Here it is shown how the biaxial strain in the (100) plane can be found at which the volume per atom of Bi2O3 (Pccn) equals 17.54 Å³ to within 0.02 Å³. Each run is a calculation with PBEsol in VASP 6.6.1. Runs are restricted to a fixed set of settings, namely -1, -0.5, 0, +0.5 and +1 %.

At 0 %, the first run gives 17.45 Å³. A value that is too low has been obtained. As stretching a crystal usually gives it more volume, the next run is made at +0.5 %. This run yields 17.53 Å³. The result is close enough to the target, 17.54 Å³, and no further runs are needed. In total, two runs were made.